We set out to find which pressure gives MoP (WC type) a Fermi velocity of 6.8 ×10⁵ m/s, within 0.1 ×10⁵ m/s, by calculating with PBE in VASP. The choice is limited, as the calculations can be carried out only at 0, 4, 8 and 16 GPa.

The opening run is made at 8 GPa and returns 6.4 ×10⁵ m/s. So far the value is too low, and with a single run there is no telling which direction helps. At 0 GPa, the second run gives 6.0 ×10⁵ m/s.

Drawing a straight line through the two most recent results puts the target near 16.0 GPa. We run at 16 GPa, the closest setting on offer, and get 6.7 ×10⁵ m/s. That lies within the tolerance, and no further runs are needed.

Below, the runs are listed one by one, in the same order as they were performed.

<table>
<tr><th>pressure (GPa)</th><th>mean Fermi velocity (×10⁵ m/s)</th></tr>
<tr><td>8</td><td>6.4</td></tr>
<tr><td>0</td><td>6.0</td></tr>
<tr><td>16</td><td>6.7</td></tr>
</table>